# Finding a crystal with a set density of states near the Fermi level among crystals that contain antimony

We search 10 crystals that contain antimony for a density of states near the Fermi level of 0.16 states/eV per atom, within 0.01 states/eV per atom, running PBE in GPAW for one candidate at a time.

The table below lists the mean nearest-neighbour distance for each candidate, taken from earlier calculations.

```
candidate   structure  mean nearest-neighbour distance (Å)
Ag2AuSb          P3m1                               2.9392
AlIn3SbP3        Amm2                               2.5157
AuSn8Sb          C222                               2.9497
PdPtBiSb         P3m1                               2.7944
ZnSiSbP          Pmm2                               2.4187
HgSbS2           R-3m                               2.8337
MgCuSbBr       P4/mmm                               2.6757
AlBSbP           Pmm2                               2.2091
In4Sb3N         P-43m                               2.4971
CeTi2Sn2Sb       P4mm                               2.9837
```

Earlier results for crystals that contain antimony point to a trend. A larger mean nearest-neighbour distance mostly comes with a higher density of states near the Fermi level, so we pick candidates accordingly.

1. Candidate one: AlIn3SbP3. Result: 0.43 states/eV per atom.
2. That result is too high, so a crystal with a smaller mean nearest-neighbour distance comes next: ZnSiSbP, whose mean nearest-neighbour distance is 2.4187 Å. It gives 0.16 states/eV per atom.

The result is close enough to 0.16 states/eV per atom, so we have found the crystal we were after.